# Adjustment of the mean nearest-neighbour distance of CoRu (R-3m) through the shear strain between [11-20] and [1-100]

For CoRu (R-3m), the shear strain between [11-20] and [1-100] is sought at which a mean nearest-neighbour distance of 2.5316 Å is obtained, with a tolerance of 0.0010 Å. All runs were carried out with PBEsol in VASP 6.6.1. Runs can be carried out at 0, +1.8, +3.6 and +5.4 % and at no other settings.

A first run at 0 % gives 2.5447 Å.

Since the value at the extreme setting used first was too high, the search was continued on the only remaining side, with +3.6 %. A value of 2.5312 Å was obtained.

This is within the tolerance of the target, 2.5316 Å, and the search was ended after two runs.

An interpolation between the runs places the exact value of 2.5316 Å at about +3.49 %.